### Tuning the density of AlB6N7 (Fmm2) by pressure

The density of AlB6N7 (Fmm2) is to be brought to 2.453 g/cm³, within 0.010 g/cm³, by choosing the pressure. The calculations use VASP with PBE+D3(BJ). Calculations can be done at 0, 1, 2 and 4 GPa and at no other setting.

The first run, at 0 GPa, gives 2.390 g/cm³.

It is known that pressure raises the density. With the current value too low, the search continues at 2 GPa, which yields 2.513 g/cm³.

The last two runs, joined by a straight line, point to about 1.0 GPa. At 1 GPa, the nearest setting available, the result is 2.458 g/cm³.

This is within the tolerance, and the search ends.

The runs discussed so far appear in the table below, in chronological order.

| pressure (GPa) | density (g/cm³) |
|---|---|
| 0 | 2.390 |
| 2 | 2.513 |
| 1 | 2.458 |